This section finds the biaxial strain in the (001) plane that gives Al3Ni (Pmmm) a Fermi velocity of 7.59 ×10⁵ m/s. The tolerance is 0.03 ×10⁵ m/s. WC calculations in Elk are used. The crystal structures were relaxed beforehand with r2SCAN. Runs are possible only at -1.6, -0.8, 0, +0.8 and +1.6 %.

At -1.6 %, the first run gives 7.98 ×10⁵ m/s. The first run was at an end of the available range, and the result came out too high. This leaves settings on one side only. The next choice is -0.8 %, which gives 7.83 ×10⁵ m/s.

Drawing a straight line through the last two results gives about +0.48 %. At +0.8 %, the nearest setting, the result is 7.50 ×10⁵ m/s. From a straight line through the last two points, the target lies at about +0.36 %. The run at 0 % gives 7.58 ×10⁵ m/s. This value is within the tolerance of the target. The search took four runs in total.